## Finding a crystal with a set minimum direct gap among crystals that contain fluorine

Among 10 crystals that contain fluorine, which reaches a minimum direct gap of 7.80 eV to within 0.10 eV? SIESTA calculations with PW91, one candidate at a time, will tell.

The table gives the known mean atomic mass of every candidate.

\begin{tabular}{lr}
\hline
candidate & mean atomic mass (u) \\
\hline
SrCd3F8 (Pm-3m) & 48.07 \\
CaLiAlF6 (P312) & 20.89 \\
RbF (rock salt) & 52.23 \\
Rb2SnF6 (P-3m1) & 44.85 \\
Ba2GePbF12 (C2/m) & 48.90 \\
SrF2 (fluorite) & 41.87 \\
CsNbF6 (R-3) & 42.48 \\
CsF (rock salt) & 75.95 \\
NaF (CsCl type) & 20.99 \\
K5LiF6 (P-3m1) & 26.37 \\
\hline
\end{tabular}

Guide for the choice: in earlier results for crystals that contain fluorine, the minimum direct gap was mostly smaller where the mean atomic mass was higher.

First run: CsNbF6, giving 5.43 eV.

Since that is too low, CaLiAlF6, with a lower mean atomic mass of 20.89 u, is next. Result: 7.79 eV.

This is the crystal that was looked for. Total: two runs.